## Tuning the lattice parameter a of FeCoPd (P3m1) by share of Pd replaced by Ni

The task is to find the share of Pd replaced by Ni at which FeCoPd (P3m1) has a lattice parameter a of 2.6336 Å, within 0.0060 Å. The runs use EAM in LAMMPS 22 Jul 2025. The calculations can be done at 0, 33.3, 66.7 and 100 % and at no other setting.

The first run is at 33.3 %. It gives 2.5895 Å. The result is below the target. To find the direction, a second run is made at 66.7 %. Result: 2.5479 Å.

Wrong direction. So 0 %, on the other side, is next. Result: 2.6296 Å. That meets the tolerance, and the search stops after three runs.

The table lists all runs described above, in the order they were made.

| share replaced (%) | a (Å) |
|---|---|
| 33.3 | 2.5895 |
| 66.7 | 2.5479 |
| 0 | 2.6296 |